**Finding the biaxial strain in the (0001) plane that gives Sc2Ge2Te5 (P-3m1) a target volume per atom**

I wanted to find the biaxial strain in the (0001) plane at which Sc2Ge2Te5 (P-3m1) has a volume per atom of 28.167 Å³, give or take 0.050 Å³, and used rev-vdW-DF2 in Quantum ESPRESSO to get there. My runs are limited to -1, 0, +1 and +2 %, with nothing in between.

First I tried 0 %. That gives 28.521 Å³. At this point the value is too high. Since stretching a crystal usually gives it more volume, I moved to −1 %, which gave 28.186 Å³. Since this is within the tolerance, I ended the search here.